Choosing the biaxial strain in the (0001) plane that gives Al2InP3 (P3m1) a wanted volume per atom

This search concerns Al2InP3 (P3m1) and its volume per atom. The target is 21.0 Å³, with a tolerance of 0.1 Å³. The setting to vary is the biaxial strain in the (0001) plane, and the runs use PET-OMAD-S in UPET. The available settings are limited to -3.6, -2.4, -1.2 and 0 %.

The search starts at −1.2 %. The result is 21.6 Å³. The current value is too high. From physics, stretching a crystal usually gives it more volume. The search therefore moves to −2.4 %. This run gives 21.3 Å³. Drawing a straight line through the last two results gives about −3.6 % for the target. The nearest setting available is −3.6 %. It yields 20.9 Å³. The result falls inside the tolerance. The search is complete.

Here is the complete list of runs described above. They appear in the order in which they were carried out.

<table>
<tr><th>strain (%)</th><th>volume per atom (Å³)</th></tr>
<tr><td>−1.2</td><td>21.6</td></tr>
<tr><td>−2.4</td><td>21.3</td></tr>
<tr><td>−3.6</td><td>20.9</td></tr>
</table>